The target is a density of 4.5 g/cm³, within 0.2 g/cm³. The candidates are 10 crystals of three elements. Each run uses PBEsol in VASP 6.6.1 on one candidate.

Each candidate appears below with its known mean atomic mass.

<table>
<tr><th>candidate</th><th>mean atomic mass (u)</th></tr>
<tr><td>CdPbCl4 (P4/mmm)</td><td>76.9</td></tr>
<tr><td>SrPtAs (P6_3/mmc)</td><td>119.2</td></tr>
<tr><td>CaSiI6 (R-3)</td><td>103.7</td></tr>
<tr><td>CdP2C (P-4m2)</td><td>46.6</td></tr>
<tr><td>Al3GaO6 (Cm)</td><td>24.7</td></tr>
<tr><td>KLuO2 (R-3m)</td><td>61.5</td></tr>
<tr><td>PbSnS2 (Pmc2_1)</td><td>97.5</td></tr>
<tr><td>NbWMo (Fmm2)</td><td>124.2</td></tr>
<tr><td>HgPbBr6 (Fm-3m)</td><td>110.9</td></tr>
<tr><td>La2ScAs3 (R-3m)</td><td>91.3</td></tr>
</table>

Within crystals of three elements, the density is mostly higher where the mean atomic mass is higher. This rule from earlier results directs the search. The first candidate is NbWMo. Its density comes out as 12.8 g/cm³. Too high a value calls for a lower mean atomic mass. The next candidate is Al3GaO6, at 24.7 u. The result is 4.2 g/cm³. Too low a value calls for a higher mean atomic mass. The next candidate is CdP2C, at 46.6 u. The result is 4.7 g/cm³. This is within the tolerance. This crystal is the one sought.